At which strain along [001] under uniaxial stress would the volume per atom of In3Au4Sn (Pmm2) come to 22.039 Å³, within 0.005 Å³? We answered this with PBE runs in VASP. The available runs covered -3.6, -2.4, -1.2 and 0 % and no other settings.

A first run at 0 % gave 22.095 Å³. Because stretching a crystal usually gives it more volume, and the value so far was too high, we moved to -1.2 %. It gave 22.052 Å³. The previous step fell short, so -3.6 %, further along, came next. It gave 21.997 Å³. The results at -3.6 % and -1.2 % bracketed the target. A run at -2.4 %, between the two, gave 22.025 Å³. No available setting reached the target of 22.039 Å³ within the tolerance. It lay between the results for the neighbouring settings -2.4 % and -1.2 %, of which -1.2 % was closer at 22.052 Å³. Drawing a straight line between the two gave about -1.8 %.

The runs described above are summarised below in chronological order.

```json
[
  {"strain (%)": 0, "volume per atom (Å³)": 22.095},
  {"strain (%)": -1.2, "volume per atom (Å³)": 22.052},
  {"strain (%)": -3.6, "volume per atom (Å³)": 21.997},
  {"strain (%)": -2.4, "volume per atom (Å³)": 22.025}
]
```